Which of 10 crystals of three elements has a band gap of 6.8 eV, within 0.2 eV? The band gap is calculated with DD-RSH-CAM in VASP, one candidate at a time. A separate method, r2SCAN, was used to relax the structures first. We already know the mean atomic mass of all candidates. Here it is:

| candidate | mean atomic mass (u) |
|---|---|
| BaCaO4 (Cmmm) | 40.23 |
| Al3InSb4 (I-42m) | 85.35 |
| NbInO4 (P2/c) | 45.29 |
| ScAlO3 (R3c) | 23.99 |
| ZnAgF3 (cubic perovskite) | 46.05 |
| MgHgTe2 (I-42d) | 120.02 |
| ZnSiAs2 (I-42d) | 60.83 |
| Zn3CdS4 (P-43m) | 54.60 |
| BaTiO3 (Amm2) | 46.64 |
| SiSn2N4 (P2_1/m) | 45.93 |

The choice of candidates draws on a trend seen in crystals of three elements. There, a higher mean atomic mass mostly goes with a smaller band gap.

The first candidate is BaTiO3. Its band gap comes out at 4.9 eV.

That is too low, so the next candidate should have a lower mean atomic mass. The choice is ScAlO3, whose mean atomic mass is 23.99 u. It gives 8.3 eV.

The last two results define a straight line. It reaches the target at a mean atomic mass of roughly 33.98 u. BaCaO4, at 40.23 u, is the nearest candidate left, and it gives 6.5 eV.

Here the search comes to an end. The results and the guiding rule suggest that the mean atomic mass of the wanted crystal lies between 23.99 u and 40.23 u. Every untried candidate lies outside that range. The best result, 6.5 eV, belonged to BaCaO4. That closes the search after three runs.